The question is at which pressure the density of BaCaZrHfO6 (Pmmm) reaches 6.48 g/cm³, within 0.02 g/cm³. I answer it with PBEsol calculations in VASP. I can run the calculations only at the following settings: 0, 3, 6 and 9 GPa.

My first calculation is at 9 GPa, with a result of 6.73 g/cm³.
The last run left the value too high. Given that pressure raises the density, the next setting should be 3 GPa. With it I get 6.52 g/cm³.
The last change was correct in direction but insufficient. The run at 0 GPa gives 6.41 g/cm³.
No available setting meets the tolerance. The target of 6.48 g/cm³ lies between the results for 0 GPa and 3 GPa, which are neighbouring settings, but neither result is close enough. The closer of the two is 3 GPa, at 6.52 g/cm³. A straight line between the two results reaches 6.48 g/cm³ at about 1.9 GPa.